A crystal with a set elastic constant C13, chosen from crystals of four elements

One candidate at a time, PBE calculations in VASP give the elastic constant C13 of 8 crystals of four elements, with the aim of reaching 37.56 GPa within 2.00 GPa.

Earlier calculations give the following formation energy for each of the candidates.

```
candidate           formation energy (eV/atom)
Al3GaSb3As (R3m)                         -0.22
LuNbSi2O8 (I-4m2)                        -2.89
InBPN (P3m1)                             -0.12
MgTi2GeO6 (R3)                           -2.56
TaSn2BiO6 (R-3)                          -1.71
Ba2ZrNbO6 (P4/mmm)                       -3.06
NaLaSn2O6 (P4/mmm)                       -2.07
MgZn2Cd2S5 (R3m)                         -0.83
```

Since earlier results for crystals of four elements show that those with a higher formation energy mostly have a lower elastic constant C13, the formation energy of each candidate offered a guide to where its elastic constant C13 would lie.

For the first candidate, Ba2ZrNbO6, the calculated elastic constant C13 is 87.42 GPa.

This is too high, so a crystal with a higher formation energy is next: TaSn2BiO6, whose formation energy is -1.71 eV/atom. It gives 42.07 GPa.

The result lies above the target. The next candidate therefore has a higher formation energy: Al3GaSb3As, at -0.22 eV/atom, which gives 25.61 GPa.

This is too low, so a crystal with a lower formation energy is next: MgZn2Cd2S5, whose formation energy is -0.83 eV/atom. It gives 38.78 GPa.

The crystal therefore meets the condition, and no further candidates need to be checked.